# Finding the biaxial strain in the (0001) plane that gives HfMoCN (P3m1) a wanted volume per atom

This entry determines, by PET-OMat-S calculations in UPET, the biaxial strain in the (0001) plane at which HfMoCN (P3m1) attains a volume per atom of 10.7 Å³ within 0.1 Å³. Calculations can be done at -3, -2, -1 and 0 % and at no other settings.

A first calculation at -1 % yields 11.0 Å³. With the value too high at this point, I use the fact that stretching a crystal usually gives it more volume. Accordingly I run -3 % next, which gives 10.7 Å³. This result lies close enough to 10.7 Å³, and the search ends after two runs.